A target minimum direct gap of 0.865 eV, with a tolerance of 0.010 eV, is set for AlSb (wurtzite). The required biaxial strain in the (10-10) plane is located by calculations with PBE in FLEUR. Before these calculations, the structures were relaxed with PBEsol. Runs are possible only at the following settings: -2.25, -1.5, -0.75 and 0 %.

The search is started at 0 %, where 1.009 eV is obtained.

-1.5 % was chosen next and gave 0.861 eV. It was selected because the first run, made at an extreme setting, gave a value that was too high, which leaves only the settings on one side. The tolerance is met, and the search is concluded after two runs.